For V2O5 (Pmmn), the effective electron mass depends on biaxial strain in the (100) plane. The aim is a value of 3.051 mₑ, within 0.010 mₑ. The calculations are done with PBE in SIESTA. The settings at which a calculation may be performed are restricted to -0.5, 0, +0.5 and +1 %.

Start at 0 %. The result is 3.071 mₑ. This is too high. One run does not show which way to go. So the second run is at +0.5 %. It gives 3.111 mₑ. The value moved away from the target. The direction must change. A run at -0.5 % gives 3.023 mₑ. The available settings cannot reach 3.051 mₑ. The target lies between the results of the neighbours -0.5 % and 0 %. Each result is outside the tolerance. The nearer one belongs to 0 %: 3.071 mₑ. On a straight line, the target would be reached at about -0.21 %.